Problem: find the biaxial strain in the (0001) plane at which the strain normal to the plane of BaZrNi10 (P6/mmm) reaches 1.07 % within 0.10 %. The strain normal to the plane is calculated with PBE in Quantum ESPRESSO. Calculations are available only at the following settings: -2, -1, +1 and +2 %.

A first calculation at −2 % returns 1.45 %. Present result: too high. Relevant relation: a crystal that is stretched in a plane usually gets thinner across it. Next setting: −1 %. Result at −1 %: 0.72 %. The search ends without a setting within the tolerance. The neighbouring settings −2 % and −1 % give results on either side of 1.07 %. The nearest result is that of −1 %, 0.72 %. A straight line between the two results gives the target at approximately −1.5 %.